Biaxial strain in the (001) plane as a route to a target volume per atom in SiGeO4 (Cc)

Task: find the biaxial strain in the (001) plane that gives SiGeO4 (Cc) a volume per atom of 16.20 Å³, within 0.05 Å³. The answer comes from PBE calculations done in VASP. A run can be set up at -1.6, -0.8, 0, +0.8 and +1.6 %, but not at any other setting.

Starting at +1.6 %, the calculation gives 16.56 Å³. So far the result is too high. It is known that stretching a crystal usually gives it more volume. This points to 0 % as the next setting, which gives 16.11 Å³. The target lies between the results at 0 % and +1.6 %, so the next run is at +0.8 %, between them. It gives 16.34 Å³. The target of 16.20 Å³ falls between two neighbouring settings, 0 % and +0.8 %. Neither result is close enough. The closer of the two is 0 %, which gives 16.11 Å³. Drawing a straight line between the results, the target corresponds to about +0.31 %.